The aim was to find, among 12 crystals of space group Cmmm, a crystal with a volume per atom of 12.7 Å³ within 0.3 Å³. Calculations used PBE in Quantum ESPRESSO 7.5, one candidate after another.

The table lists the mean atomic mass of each candidate, which was already known.

| candidate | mean atomic mass (u) |
|---|---|
| MnCrO4 | 28.5 |
| PtRhO4 | 60.3 |
| TaMo | 138.4 |
| NbInO4 | 45.3 |
| Ga3Pt5 | 148.1 |
| FeCoNi2 | 58.0 |
| NbV | 71.9 |
| Zr2NbN3 | 52.9 |
| Ba2I2O | 108.9 |
| Hf3O8 | 60.3 |
| VWO4 | 49.8 |
| Cr3MoO8 | 31.7 |

For crystals of space group Cmmm, earlier results show that the volume per atom is mostly larger where the mean atomic mass is higher. The search made use of this. MnCrO4 was calculated first. It gives 9.5 Å³. To raise the result, we chose NbInO4, whose mean atomic mass is higher (45.3 u). This gives 12.7 Å³. This is the crystal that was sought.